### Locating the biaxial strain in the (0001) plane that yields the required strain normal to the plane in Ge3N4 (P31c)

The aim is to find the biaxial strain in the (0001) plane at which the strain normal to the plane of Ge3N4 (P31c) reaches -1.05 %, to within 0.10 %. This is determined from calculations with PET-OMat-S in UPET. The settings open to calculation are limited to -2, -1, +1 and +2 %.

The first run, at -2 %, gives 1.28 %.

At this stage the result is too high. It is known that a crystal that is stretched in a plane usually gets thinner across it, so the search moved to -1 %, which gave 0.62 %.

A linear estimate from the last two runs puts the target at roughly +1.5 %. The closest setting available is +2 %, and it gives -1.11 %.

This lies within the tolerance, so the search ends here.

For reference, the runs are summarised here in the sequence in which they were made.

```
strain (%),normal strain (%)
-2,1.28
-1,0.62
2,-1.11
```